Finding the biaxial strain in the (001) plane that gives NiSi2 (fluorite) a set density

Which biaxial strain in the (001) plane gives NiSi2 (fluorite) a density of 4.761 g/cm³, within 0.006 g/cm³? Each run is a MACE-MPA-0 calculation in MACE 0.3.16. Only the settings -1.2, 0, +1.2 and +2.4 % are open for runs.

Starting at 0 %, the result is 4.721 g/cm³. Current value: too low. It is known that stretching a crystal usually lowers its density. This points to -1.2 % as the next setting, and it gives 4.764 g/cm³. This is within the tolerance, so the search ends.